## Dependence of the lattice parameter a of InSbTe3 (single layer) on the share of In replaced by Ga

The question here is which share of In replaced by Ga gives InSbTe3 (single layer) a lattice parameter a of 4.28 Å, within 0.01 Å. It is answered by a series of PET-OMat-S calculations in UPET. Calculations are available only at the settings 0, 33.3, 66.7 and 100 %.

At 66.7 %, the first calculation yields 4.24 Å. The value is below the target, and one result alone does not indicate the direction to go. A second run at 100 % gives 4.19 Å.

A linear estimate from the last two results places the target near 40 %. The closest setting that can be used is 33.3 %, and it yields 4.29 Å. Since this value is within the tolerance of the target value, no further runs are needed.